### Share of S replaced by Te needed for a target lattice parameter a of BaS (rock salt)

This search varies the share of S replaced by Te for BaS (rock salt). The target lattice parameter a is 6.9096 Å, within 0.0300 Å. Each run is a calculation with r2SCAN+D3(BJ) in VASP. The available settings are 0, 25, 50, 75 and 100 %. No other setting can be run.

Start at 100 %. The run gives 7.0210 Å.

The value from the first run is too high. That run used an extreme setting, so only one direction is left. We take 50 % next. The result is 6.7430 Å.

The last two runs define a straight line. It meets the target near 80 %. The closest setting is 75 %, which gives 6.8899 Å.

This is close enough. The search stops.